We search for the thickness of a film with (001) faces that brings the density of states near the Fermi level of NiS (rock salt) to 0.803 states/eV per atom within 0.010 states/eV per atom, using PBE in SIESTA 5.4.2. We relax all structures with PBEsol before these calculations. The setup permits calculations at 4.7, 9.3, 14 and 18.6 Å and at no other settings.

The search begins at 9.3 Å, which gives 0.913 states/eV per atom. With the value too high and only one run done, we test 14 Å to find the direction. It returns 0.799 states/eV per atom. That meets the target of 0.803 states/eV per atom within the tolerance, and the search stops.